Goal: find, among 8 crystals that contain oxygen, a crystal whose density of states near the Fermi level is 0.37 states/eV per atom give or take 0.01 states/eV per atom. Method: PBE+U, code: GPAW, one crystal per run. Each candidate's mean atomic mass is known in advance and given below.

| candidate | structure | mean atomic mass (u) |
|---|---|---|
| GaCuSO | P3m1 | 45.33 |
| CdO | rock salt | 64.20 |
| GaCuTeO | P3m1 | 69.22 |
| FeO | rock salt | 35.92 |
| GaCuSeO | P3m1 | 57.06 |
| Ti2GeO | Cmmm | 46.09 |
| CuWO3 | cubic perovskite | 59.08 |
| CoO | rock salt | 37.47 |

Among crystals that contain oxygen, a higher mean atomic mass mostly goes with a lower density of states near the Fermi level, according to earlier results. This tells us where to look first.

1. The first candidate is CdO. Its density of states near the Fermi level comes out as 0.04 states/eV per atom.
2. Below target, so we go to CuWO3, whose mean atomic mass is lower at 59.08 u. Result: 0.23 states/eV per atom.
3. The linear estimate says a mean atomic mass of about 55.31 u. We pick GaCuSeO, whose mean atomic mass of 57.06 u is the closest available, and obtain 0.38 states/eV per atom.

That is close enough to 0.37 states/eV per atom, and this crystal is the one we were after.